# Locating the strain along [0001] under uniaxial stress at which CoPd (WC type) reaches the wanted mean nearest-neighbour distance

At which strain along [0001] under uniaxial stress does the mean nearest-neighbour distance of CoPd (WC type) come to 2.615 Å, within 0.002 Å? We answer this with PBEsol runs in VASP. The only settings we can calculate are -1.5, -0.75, 0, +0.75 and +1.5 %.

At 0 % the calculation returns 2.594 Å. We know that stretching a crystal usually moves its atoms apart. With the value too low, the next setting is +1.5 %, and it returns 2.616 Å. This is within the tolerance, so the search stops here. We interpolate between runs and find that exactly 2.615 Å corresponds to about +1.432 %.